**Films that contain silver screened for a target maximum atomic spin moment**

One candidate at a time, PBEsol calculations in the unnamed plane-wave code are used to find which of 11 films that contain silver reaches a maximum atomic spin moment of 1.792 μB, to within 0.070 μB.

From earlier calculations, the mean nearest-neighbour distance is available for every candidate. These values are tabulated below.

| candidate | crystal structure | film | mean nearest-neighbour distance (Å) |
|---|---|---|---|
| Cr2Ag3AuO4(10-10) | – | 10 Å, Au at the surface | 2.0381 |
| Ti2Ag3(001) | – | 10 Å, Ti at the surface | 2.8458 |
| CeYAg2Se4(100) | C2/m | 12.3 Å | 2.7049 |
| CoCu2Ag(11-20) | P3m1 | 7.8 Å | 2.4343 |
| TiAlAg2(110) | P4/mmm | 8.4 Å | 2.7133 |
| Cr2CuAg3O4(10-10) | – | 10 Å, Cu at the surface | 2.0131 |
| Ni4Ag3Au11(110) | – | 8 Å, Ni at the surface | 2.5726 |
| Al2CoAg(110) | P4/mmm | 4.0 Å | 2.5040 |
| CoAg(11-20) | WC type | 5.3 Å | 2.4033 |
| CoNiAg4Sn2(100) | – | 9 Å, Co at the surface | 2.6989 |
| ZrTiAg(001) | – | 12 Å, Ti at the surface | 2.8520 |

Among films that contain silver, earlier results indicate that a larger mean nearest-neighbour distance mostly goes with a smaller maximum atomic spin moment. The choice of candidates was guided by this.

The first candidate is Ti2Ag3(001). Its maximum atomic spin moment comes out as 0.774 μB. Too low. Next is CoAg(11-20), whose mean nearest-neighbour distance is smaller (2.4033 Å). Result: 1.793 μB. The crystal sought is therefore this one. No further candidates were examined.